### Biaxial strain in the (0001) plane as a control on the minimum direct gap of BaZrB2O6 (R-3)

Calculations with PBEsol in CP2K are used to determine the biaxial strain in the (0001) plane at which BaZrB2O6 (R-3) has a minimum direct gap of 4.57 eV, to within 0.04 eV. It should be kept in mind that the calculations were restricted to -2, -1, 0, +1 and +2 %.

At -2 %, the initial run returns 4.77 eV. With the extreme setting already giving too high a value, the search can only proceed in one direction. The next run therefore uses -1 %, and the value it gives is 4.59 eV. That result is close enough to the target, so no further runs are needed. In total the search took two runs.